For MnSiN2 (Pna2_1), the question is which biaxial strain in the (010) plane brings the minimum direct gap to 2.698 eV, within 0.007 eV. Runs with r2SCAN in VASP 6.6.1 settle it. We are restricted to the settings -1, -0.5, 0, +0.5 and +1 %, since these are the only ones for which calculations can be run.

At 0 %, the starting point, the result is 2.713 eV. Too high, then. To learn which way the value moves, a second run is made at +0.5 %, yielding 2.746 eV.

The result moved away from the target, so the next run lies on the opposite side, at −0.5 %. It gives 2.676 eV. Here the search finds no suitable setting. The target of 2.698 eV falls between the results for −0.5 % and 0 %, yet both miss it by more than the tolerance. The best available choice is 0 %, with 2.713 eV. Linear interpolation between the two results suggests the target would be met at about −0.20 %.